**Target transverse strain for AlAgB4C4 (P2/m): search over the strain along [001] under uniaxial stress**

Calculations with PET-OMAD-S in UPET are used to find at which strain along [001] under uniaxial stress the transverse strain of AlAgB4C4 (P2/m) comes to −0.223 %, within 0.020 %. Only the settings -1, -0.5, +0.5 and +1 % can be used.

The search begins at +0.5 %, which gives −0.101 %. The value so far is too high. Since a crystal that is stretched in one direction usually shrinks across it, the next setting is +1 %. It gives −0.214 %. The result meets the target of −0.223 % within the tolerance. The search ends after two runs.